### Progress report: searching crystals of space group Immm for a given product of resistivity and mean free path

The task is to find, among 10 crystals of space group Immm, a crystal whose product of resistivity and mean free path is 10.392 ×10⁻¹⁶ Ω m² to within 0.300 ×10⁻¹⁶ Ω m². Each candidate is calculated separately using GPAW 26.7.0 with PBEsol.

For each candidate, the volume per atom from earlier calculations is listed below.

| candidate | volume per atom (Å³) |
|---|---|
| VPt2 | 14.215 |
| VNi2 | 11.045 |
| PdRh2 | 13.943 |
| LuTiB4 | 9.609 |
| CrMoB4 | 8.148 |
| HfV2C3 | 9.999 |
| ScHfB4 | 9.768 |
| Rh2Ir | 13.748 |
| ZrNbB4 | 9.529 |
| Rh2Ru | 13.509 |

Earlier results for crystals of space group Immm show that those with a larger volume per atom mostly have a smaller product of resistivity and mean free path, and I used this to guide my choice. Starting with LuTiB4, I get 12.239 ×10⁻¹⁶ Ω m² for the product of resistivity and mean free path. Since the result is too high, I moved to VNi2, whose volume per atom is larger at 11.045 Å³. The result is 6.717 ×10⁻¹⁶ Ω m². From a linear estimate over the last two runs, the volume per atom should be about 10.089 Å³. The closest remaining candidate is HfV2C3 at 9.999 Å³, which gives 10.290 ×10⁻¹⁶ Ω m². This crystal is the one that matches the target of 10.392 ×10⁻¹⁶ Ω m², so the search is complete.